Task: determine the strain along [0001] under uniaxial stress for which the minimum direct gap of AlGa2InO6 (R3) equals 2.60 eV to within 0.01 eV, using PBE calculations in ABINIT. Only -2, -1, 0, +1 and +2 % may be used as settings for the runs.

A first calculation at −2 % yields 2.64 eV. The first run, at the outermost setting, gave a value that is too high. With that, the search can only move in one direction. Next comes 0 %, with a result of 2.54 eV. A straight line through the two latest results meets the target near −1.2 %, so the next run is at −1 %: 2.60 eV. This is within the tolerance of the target, so the search ends here.